The biaxial strain in the (0001) plane is sought at which the density of ZnO (wurtzite) comes to 5.490 g/cm³, within 0.008 g/cm³. The density is calculated with PBE+D3(BJ) in VASP 6.6.1. Given: calculations can be carried out at -1.5, -0.75, 0, +0.75 and +1.5 % and at no intermediate or further setting.

Starting at 0 %: 5.568 g/cm³. The value so far is too high. Since stretching a crystal usually lowers its density, the next setting is +0.75 %, on the side this indicates. It gives 5.527 g/cm³. The linear estimate is about +1.43 %, and the nearest setting available is +1.5 %. It gives 5.489 g/cm³. The target is 5.490 g/cm³, and this result is within the tolerance. Total: three runs.

Each run described above appears below, listed in the order it was made.

| strain (%) | density (g/cm³) |
|---|---|
| 0 | 5.568 |
| 0.75 | 5.527 |
| 1.5 | 5.489 |